Here we look for a crystal with a basal-plane phonon-limited resistivity at 300 K of 7.0 μΩ cm, within 0.5 μΩ cm, among 8 crystals of space group I4mm. One candidate at a time is calculated with r2SCAN using the unnamed code.

The table below collects the Drude plasma energy for all candidates, known from earlier calculations.

```
candidate,Drude plasma energy (eV)
SrMg2InSn,4.0
SnAs,7.2
BaAl3Cu,5.0
BaAl2AuGe,3.9
SnSb,6.9
BaGa3Pt,5.1
SrNiGe3,4.8
SnP,7.4
```

For crystals of space group I4mm, earlier results show a common pattern: when the Drude plasma energy is higher, the basal-plane phonon-limited resistivity at 300 K is mostly lower. Let's use that to pick candidates. We begin with BaAl2AuGe. Its calculated basal-plane phonon-limited resistivity at 300 K is 19.5 μΩ cm. That is too high, so next is a crystal with a higher Drude plasma energy: SnSb, at 6.9 eV. It gives 7.8 μΩ cm. Next, we draw a straight line through the last two results. It meets the target near a Drude plasma energy of 7.1 eV, so we take SnAs, the closest remaining candidate at 7.2 eV, and get 7.1 μΩ cm. This crystal matches the target, which ends the search after three runs.